# A screen of crystals of four elements for a chosen longitudinal speed of sound

Among 12 crystals of four elements, the workflow searches for one with a longitudinal speed of sound of 6.3 km/s within 0.1 km/s. The longitudinal speed of sound is obtained from PBEsol calculations in VASP 6.6.1, one candidate at a time. Previous calculations have determined the mean nearest-neighbour distance of each candidate. These values are collected in the table below.

```
candidate           mean nearest-neighbour distance (Å)
Sr6Si2SO (C2/m)                                  2.6957
K4Li4Te3S (I4mm)                                 2.8841
Al3GaBiAs3 (R3m)                                 2.4901
CsCdAs3O6 (R3)                                   1.9066
In2CuAgTe4 (I-4)                                 2.6449
HfTi2VN4 (Pmm2)                                  2.1072
AlIn5As3P3 (P3m1)                                2.5362
MgIn4CdO8 (F-43m)                                2.1337
Al2Ga2InP5 (Imm2)                                2.3827
Al2GaInSb4 (P3m1)                                2.6850
InAgHg2Te4 (I-42m)                               2.7715
SrSnB2O6 (R-3)                                   1.5645
```

Previous results for crystals of four elements point to a common trend, in which candidates with a larger mean nearest-neighbour distance mostly have a lower longitudinal speed of sound. This trend is used to pick the next candidate. Starting with K4Li4Te3S, the calculated longitudinal speed of sound is 3.5 km/s. The result is below the target. The search therefore moves to a crystal with a smaller mean nearest-neighbour distance, HfTi2VN4 (2.1072 Å), which gives 7.8 km/s. From the last two points, a straight line predicts a mean nearest-neighbour distance of roughly 2.3782 Å. The nearest remaining crystal is Al2Ga2InP5, with 2.3827 Å. It yields 6.2 km/s. This value matches 6.3 km/s within the tolerance, so this crystal is the one that was looked for.